The share of Zr replaced by Pb at which BaZrO3 (cubic perovskite) reaches the wanted band gap

In this part we want to find the share of Zr replaced by Pb at which the band gap of BaZrO3 (cubic perovskite) reaches 0.8 eV, within 0.2 eV. To answer this we ran calculations with LDA in SIESTA. Our choice was restricted to the settings we could actually run, which were 0, 25, 50, 75 and 100 %.

The run at 25 % comes out at 2.3 eV. The result is too high. With only one point the direction is unclear, so we checked 75 % as well: 0.8 eV. We stopped here, since this result is within the tolerance. In total the search took two runs.